This section describes a search: at which biaxial strain in the (100) plane does the volume per atom of SiH9C3Cl (P2_1/m) come to 10.96 Å³, within 0.03 Å³? The calculations were done with rVV10, using the unnamed plane-wave code. Keep in mind that calculations can be run only at 0, +1, +2 and +3 %, so the answer has to be one of these settings.

The search begins at +3 %, with a result of 11.16 Å³.

The result so far is too high, and stretching a crystal usually gives it more volume. On that basis the search continues with +2 %, which returns 10.98 Å³. Since this is within the tolerance, we stop here.